This section shows how the strain along [001] under uniaxial stress needed for a volume per atom of 12.52 Å³ in CoCu2Ag (Pmm2) can be found by calculation. We accept a deviation of 0.01 Å³ and use PBEsol in Quantum ESPRESSO. Only the settings -1.6, -0.8, 0, +0.8 and +1.6 % are available for the calculations.

We begin at 0 % and obtain 12.55 Å³. Our result is too high, and we use what is known to decide the next step. As stretching a crystal usually gives it more volume, the appropriate setting is -1.6 %. With it we obtain 12.49 Å³. If we draw a straight line through the last two runs, it meets the target at roughly -0.80 %. We therefore take the nearest available setting, -0.8 %, and obtain 12.52 Å³. The value agrees with the target of 12.52 Å³ within the tolerance, which concludes the search after three runs.